Target: a change in volume per atom of −4.48 %, within 0.20 %, among 12 nitrogen-doped crystals. Calculations run one candidate at a time, with GFN1-xTB in tblite. Known distance to the site's neighbours of the candidates, taken from earlier calculations:

```json
[
  {"candidate": "GeC", "crystal structure": "P3m1", "defect": "N-doped, cell of 40 atoms", "mean distance to neighbours (Å)": 2.1026},
  {"candidate": "Si7SnC8", "crystal structure": "Cm", "defect": "N-doped, cell of 32 atoms", "mean distance to neighbours (Å)": 1.9626},
  {"candidate": "Si7Ge", "crystal structure": "R-3m", "defect": "N-doped, +0.8% biaxial strain in the (0001) plane, cell of 32 atoms", "mean distance to neighbours (Å)": 2.3138},
  {"candidate": "Si4SnC5", "crystal structure": "P3m1", "defect": "N-doped, cell of 30 atoms", "mean distance to neighbours (Å)": 1.9512},
  {"candidate": "Si4GeC5", "crystal structure": "Cm", "defect": "N-doped, cell of 30 atoms", "mean distance to neighbours (Å)": 1.9299},
  {"candidate": "WMoS4", "crystal structure": "P-6m2", "defect": "N-doped, cell of 24 atoms", "mean distance to neighbours (Å)": 2.0032},
  {"candidate": "Nb3S4", "crystal structure": "P6_3/m", "defect": "N-doped, cell of 28 atoms", "mean distance to neighbours (Å)": 2.3453},
  {"candidate": "Si3Ge2C", "crystal structure": "P3m1", "defect": "N-doped, +2.25% biaxial strain in the (0001) plane, cell of 24 atoms", "mean distance to neighbours (Å)": 1.6932},
  {"candidate": "Al4SbAs2P", "crystal structure": "P-42m", "defect": "N-doped, cell of 64 atoms", "mean distance to neighbours (Å)": 2.0238},
  {"candidate": "C", "crystal structure": "R-3m", "defect": "N-doped, −0.75% biaxial strain in the (0001) plane, cell of 32 atoms", "mean distance to neighbours (Å)": 1.3943},
  {"candidate": "Ga3As2P", "crystal structure": "P3m1", "defect": "N-doped, cell of 24 atoms", "mean distance to neighbours (Å)": 2.2106},
  {"candidate": "In4AsP3", "crystal structure": "P-43m", "defect": "N-doped, cell of 32 atoms", "mean distance to neighbours (Å)": 2.3060}
]
```

In nitrogen-doped crystals, distance to the site's neighbours is a useful guide, since earlier results mostly pair a larger distance to the site's neighbours with a smaller change in volume per atom.

The first candidate is N-doped WMoS4. Its change in volume per atom comes out as −1.25 %. The value lies above the target. A larger distance to the site's neighbours is called for, and N-doped Nb3S4, at 2.3453 Å, gives −4.42 %. That matches the target of −4.48 % within the tolerance. Search done after two runs.